**Screening crystals that contain carbon for a target elastic constant C44**

The question was which of these 9 crystals that contain carbon has an elastic constant C44 of 149.3 GPa, give or take 5.0 GPa. I ran the candidates one by one with PET-MAD-S 1.6 in UPET.

Earlier calculations give the formation energy for each candidate:

| candidate | structure | formation energy (eV/atom) |
|---|---|---|
| Hf3TiC4 | P4/mmm | −1.0743 |
| ZrMoC2 | P4/mmm | −0.4234 |
| TaMoC2 | P4/mmm | −0.3102 |
| HfTi3C4 | P4/mmm | −1.0340 |
| ZrHfCN | P3m1 | −1.4020 |
| Al2TeC | R3m | −0.0717 |
| Ti3VC4 | I4/mmm | −0.9319 |
| HfTiCN | P4/mmm | −1.5522 |
| NbSiGe2Sn2C2 | P3m1 | 0.4987 |

I chose by formation energy. In earlier results for crystals that contain carbon, crystals with a higher formation energy mostly have a lower elastic constant C44.

The first run was for TaMoC2. It gave an elastic constant C44 of 75.6 GPa. The result was below the target. So I went to a lower formation energy and chose ZrHfCN (−1.4020 eV/atom). That gave 105.7 GPa. That is too low, so I picked a crystal with a lower formation energy: HfTiCN, at −1.5522 eV/atom. It gave 144.6 GPa. This one fits, so I stopped here.